The biaxial strain in the (001) plane is varied until the density of Cs2SeBr6 (Fm-3m) lies within 0.01 g/cm³ of 4.36 g/cm³. The density is obtained with PBE in SIESTA. Only the settings -1, -0.5, 0, +0.5 and +1 % are available for calculation.

The search starts at -0.5 %, which gives 4.34 g/cm³.

The last result was too low. The relevant physical fact is that stretching a crystal usually lowers its density. Accordingly, -1 % was chosen next. This run gave 4.36 g/cm³. This is within the tolerance. The search is complete.